Adjusting the pressure to obtain a given lattice parameter c in Cd5TeSeS3 (Imm2)

At which pressure does the lattice parameter c of Cd5TeSeS3 (Imm2) come to 28.84 Å, within 0.09 Å? I answered this with calculations using vdW-DF in SIESTA 5.4.2. Only 0, 2, 4, 6 and 8 GPa can be used as settings.

I started at 6 GPa, which gives 29.37 Å. The value so far is too high. Since pressure usually shortens the lattice parameters, I moved to 8 GPa, which gave 28.83 Å. This is within the tolerance of the target, so I stopped the search here.